Which of 13 crystals of four elements has a band gap of 3.72 eV, within 0.20 eV? We calculate the band gap one candidate at a time with LDA in GPAW. Before these calculations, each structure was relaxed with PBE.

The table gives the known mean atomic mass of every candidate.

```
candidate   structure  mean atomic mass (u)
ZnCd2Se2S       I-4m2                    80
Mg2HfGeO6          R3                    40
LaAl2BiO6      P4/mmm                    50
Fe8Te6SeS        Amm2                    83
YScAlN3          P3m1                    34
Y2SiGeO7           Cm                    36
K2NaAlAs2        Ibam                    46
GaIn2Sb2As         Pm                   103
Zr2Hf2NbN5       C2/m                    70
LaGa2BiO6       P-3m1                    58
AlGa2In3N6         P1                    50
ZrHfSi2O8         I-4                    38
KAlMo2O8        P-3m1                    32
```

Guided by earlier results, in which crystals of four elements with a higher mean atomic mass mostly show a smaller band gap, the search proceeds accordingly.

For ZrHfSi2O8, the first candidate, the band gap is 4.17 eV. Since the value lies above the target, we turn to K2NaAlAs2, whose mean atomic mass is higher at 46 u. It gives 0.82 eV. A straight line through the last two results puts the target at a mean atomic mass of about 39 u. Of the remaining candidates, Mg2HfGeO6 (40 u) comes nearest and gives 3.88 eV. This is the crystal sought, found after three runs.